The aim of this part is to find the strain along [100] under uniaxial stress at which the volume per atom of SnSiO4 (P2_1/c) reaches 9.650 Å³, to within 0.007 Å³, using LDA calculations in SIESTA 5.4.2. Only the settings -1, 0, +1 and +2 % were available for the runs.

The search begins at 0 %, where the result is 9.698 Å³. It is known that stretching a crystal usually gives it more volume. As the current value was too high, this pointed towards −1 %, and that run returned 9.654 Å³. This is close enough to the target of 9.650 Å³, so the search ended after two runs.